Which of 9 crystals of two elements has a density of 18.041 g/cm³, within 0.400 g/cm³? To answer this, the density is calculated for one candidate at a time with EAM in LAMMPS. The mean atomic mass is already known for every candidate and is listed below.

| candidate | structure | mean atomic mass (u) |
|---|---|---|
| Ti4W5 | P-3m1 | 123.41 |
| Au7Pd | Cmmm | 185.65 |
| Au7Mo | Im-3m | 184.34 |
| TaNi3 | I4/mmm | 89.26 |
| FeNi2 | P-6m2 | 57.74 |
| Fe3Co5 | Amm2 | 57.78 |
| W4Mo | I4/mmm | 166.26 |
| NiCu5 | P4/mmm | 62.74 |
| TiTa | Cmmm | 114.41 |

For crystals of two elements, earlier results indicate that the density is mostly higher where the mean atomic mass is higher. This trend guides the choice.

The search starts with FeNi2, whose density is found to be 8.566 g/cm³. Too low a result leads to Au7Mo, a candidate with a higher mean atomic mass (184.34 u). The calculation gives 17.829 g/cm³. In total two runs were needed to find the crystal that was looked for.